Locating a wanted effective electron mass among crystals of space group Fm-3m

This entry identifies which of 12 crystals of space group Fm-3m has an effective electron mass of 0.38 mₑ, within 0.02 mₑ. It calculates the effective electron mass for one candidate at a time with r2SCAN in VASP. Each candidate already has a calculated minimum direct gap from earlier work, listed here:

| candidate | minimum direct gap (eV) |
|---|---|
| Rb2TeBr6 | 2.413 |
| TaAlSn2O6 | 2.241 |
| In2SnF6 | 3.510 |
| Cs2SnF6 | 6.686 |
| Cs2NaYF6 | 8.102 |
| CaSiF6 | 8.301 |
| Cs2GeF6 | 7.269 |
| Rb2CuSbCl6 | 1.904 |
| ZrGe2SnO6 | 1.920 |
| Cs2PbF6 | 4.506 |
| Sr2YSbO6 | 4.556 |
| Ag2PtCl6 | 1.657 |

Earlier results for crystals of space group Fm-3m show that those with a larger minimum direct gap mostly have a larger effective electron mass. This guides the choice of candidates.

A calculation for Cs2NaYF6, the first candidate, gives an effective electron mass of 0.46 mₑ.

Too high. A candidate with a smaller minimum direct gap follows, namely Cs2GeF6 at 7.269 eV, and yields 0.62 mₑ.

The step to Cs2GeF6 goes the wrong way despite the rule of thumb. The minimum direct gap guides the search only roughly. Since the value lies above the target, the search picks Sr2YSbO6, whose minimum direct gap of 4.556 eV is smaller. It gives 0.38 mₑ.

This crystal is the one the search looks for, so the search stops here.